## Matching a desired electron affinity among films that contain boron

This search aims to find which of 11 films that contain boron reaches an electron affinity of 4.645 eV, to within 0.090 eV. The calculations use PBE in VASP, one crystal after another. For every candidate, the mean nearest-neighbour distance is known from previous calculations, as the following table shows.

```json
[
  {"candidate": "CsNa2BO3(100)", "crystal structure": "–", "film": "9 Å, O at the surface", "mean nearest-neighbour distance (Å)": 1.91},
  {"candidate": "AlBPN(11-20)", "crystal structure": "P3m1", "film": "7.9 Å", "mean nearest-neighbour distance (Å)": 1.71},
  {"candidate": "B2SbP(11-20)", "crystal structure": "P3m1", "film": "8.7 Å", "mean nearest-neighbour distance (Å)": 2.01},
  {"candidate": "B3AsN2(100)", "crystal structure": "Imm2", "film": "7.1 Å", "mean nearest-neighbour distance (Å)": 1.63},
  {"candidate": "InBPN(11-20)", "crystal structure": "R3m", "film": "8.5 Å", "mean nearest-neighbour distance (Å)": 1.77},
  {"candidate": "LiBO2(110)", "crystal structure": "I-42d", "film": "7.4 Å", "mean nearest-neighbour distance (Å)": 1.55},
  {"candidate": "Al5B5P2N8(11-20)", "crystal structure": "–", "film": "7 Å, P at the surface", "mean nearest-neighbour distance (Å)": 1.65},
  {"candidate": "ScB2N3(110)", "crystal structure": "C2/m", "film": "7.6 Å", "mean nearest-neighbour distance (Å)": 1.52},
  {"candidate": "InB2Sb3(100)", "crystal structure": "Imm2", "film": "7.9 Å", "mean nearest-neighbour distance (Å)": 2.37},
  {"candidate": "B2AsN(010)", "crystal structure": "Cm", "film": "8.4 Å", "mean nearest-neighbour distance (Å)": 1.62},
  {"candidate": "AlBAs2(110)", "crystal structure": "C2/m", "film": "3.5 Å", "mean nearest-neighbour distance (Å)": 2.02}
]
```

Past results for films that contain boron suggest that a larger mean nearest-neighbour distance mostly comes with a larger electron affinity. The search leans on that tendency when picking candidates.

1. The calculation begins with B3AsN2(100) and returns 4.249 eV.
2. The value lies below the target. A larger mean nearest-neighbour distance is needed, and AlBPN(11-20), with 1.71 Å, gives 3.504 eV.
3. The result for AlBPN(11-20) moved away from the target, against the rule of thumb, so the mean nearest-neighbour distance is evidently not all that counts. The search goes on. Since the value is below the target, the search moves to a crystal with a larger mean nearest-neighbour distance, namely B2SbP(11-20) (2.01 Å), which gives 4.479 eV.
4. Joining the last two results with a straight line points to a mean nearest-neighbour distance of about 2.06 Å. Among those still untried, AlBAs2(110) (2.02 Å) is nearest, and its result is 4.563 eV.

This result is close enough to the target of 4.645 eV, which makes this crystal the one sought.